This search concerns 11 crystals of space group Amm2, of which one with a formation energy within 0.1000 eV/atom of -2.7097 eV/atom is to be found. Each candidate is evaluated separately in VASP 6.6.1 with r2SCAN. The following values of mean nearest-neighbour distance were taken from earlier calculations on the candidates.

| candidate | mean nearest-neighbour distance (Å) |
|---|---|
| InAgSe2 | 2.59 |
| Ni8Si6GeSn | 2.33 |
| RuWO5 | 1.88 |
| Fe4NiCu2Pt | 2.52 |
| In2Cu3Sb | 2.64 |
| NbWSi2Ge2 | 2.67 |
| Al10GaInAs12 | 2.46 |
| Sc2Al3GaN6 | 2.02 |
| Ba3Ti2SnO9 | 2.11 |
| Mn2SeSO8 | 1.65 |
| Nb3V2CN4 | 2.16 |

Earlier results for crystals of space group Amm2 show that those with a larger mean nearest-neighbour distance mostly have a higher formation energy. This is used to guide the choice of candidates.

Starting with Ba3Ti2SnO9, a value of -3.1364 eV/atom was obtained. To bring the value up, the next pick had a larger mean nearest-neighbour distance. It was Ni8Si6GeSn, whose mean nearest-neighbour distance was 2.33 Å, and the result was -0.2861 eV/atom. Joining the last two results by a straight line, the target corresponds to a mean nearest-neighbour distance of approximately 2.14 Å. The calculation for Nb3V2CN4, the nearest remaining candidate at 2.16 Å, gave -1.1001 eV/atom. The search was ended without a match. On the basis of the results so far and the rule that guided the search, the wanted crystal is expected to have a mean nearest-neighbour distance between 2.11 Å and 2.16 Å, but none of the untried candidates falls in that range. The closest result was obtained for Ba3Ti2SnO9, at -3.1364 eV/atom.